Pressure required for a target change in volume per atom in Cd5Te4Se (I4/mmm)

This search looks for the pressure that gives Cd5Te4Se (I4/mmm) a change in volume per atom of -4.1 %, with a tolerance of 0.2 %. All runs use LDA in CP2K. The available settings are limited to 1, 2, 3 and 4 GPa.

The first run, at 1 GPa, gives -1.5 %.

With the extreme setting, the first result was too high. The search therefore continued on the one remaining side with 2 GPa, which gave -2.9 %.

A linear estimate points to roughly 2.9 GPa, so the next run is at the nearest setting, 3 GPa. It gives -4.2 %.

This is within the tolerance. The search ends after three runs.